Selecting from crystals of space group Fm-3m by density

Which of 15 crystals of space group Fm-3m has a density of 4.29 g/cm³, within 0.50 g/cm³? The density is calculated with PBE in VASP, one candidate at a time.

The table lists the known mean atomic mass of every candidate.

```
candidate  mean atomic mass (u)
Li                          6.9
Nb3Cr                      82.7
Li3SiS6                    24.1
LiBiCl6                    53.6
HgSb3                     141.5
BeB12                      10.7
YGe6                       75.0
W3Si                      144.9
AuSi3                      70.3
AlCu6                      58.3
Pt3Br                     166.3
Sr3B                       68.4
Mg3C                       21.2
HgS3                       74.2
Li6Ru                      20.4
```

Among crystals of space group Fm-3m, a higher mean atomic mass mostly goes with a higher density, according to earlier results. The search uses this. Calculated first, HgSb3 gives 8.71 g/cm³. This is more than the target, which points toward a lower mean atomic mass. Nb3Cr, with 82.7 u, gives 8.35 g/cm³. This is above the target. A candidate with a lower mean atomic mass should help, and LiBiCl6 has one, at 53.6 u. Its result is 2.60 g/cm³. A linear estimate from the last two results points to a mean atomic mass of about 62.2 u. The nearest remaining candidate is AlCu6, at 58.3 u, which gives 7.16 g/cm³. The results so far and the rule that guided the search place the wanted mean atomic mass between 53.6 u and 58.3 u, but no untried candidate falls in that range. The closest result, after four runs, was that of LiBiCl6, at 2.60 g/cm³.